Using MACE-MPA-0 in MACE, the elastic constant C44 is calculated candidate by candidate until one of the 12 crystals of space group R-3c comes within 3 GPa of 94 GPa.

From earlier calculations, the candidates have the following values of the formation energy.

| candidate | formation energy (eV/atom) |
|---|---|
| ScGaO3 | −2.736 |
| AlInS3 | −0.667 |
| TaCuO3 | −2.144 |
| Zr3N | −0.945 |
| ScInO3 | −2.570 |
| AlBO3 | −2.866 |
| AlGaSe3 | −0.536 |
| TlBO3 | −1.705 |
| AlInO3 | −2.352 |
| LaAl7Au3 | −0.520 |
| Al2S3 | −1.006 |
| AlInSe3 | −0.528 |

For crystals of space group R-3c, earlier results suggest that the elastic constant C44 is mostly lower where the formation energy is higher. Candidates are chosen with this in mind.

For TlBO3, the first candidate, the result is 35 GPa.

Too low. The search turns to AlBO3, whose formation energy of −2.866 eV/atom is lower, and finds 95 GPa.

Here the search is complete. This is the crystal that matches 94 GPa.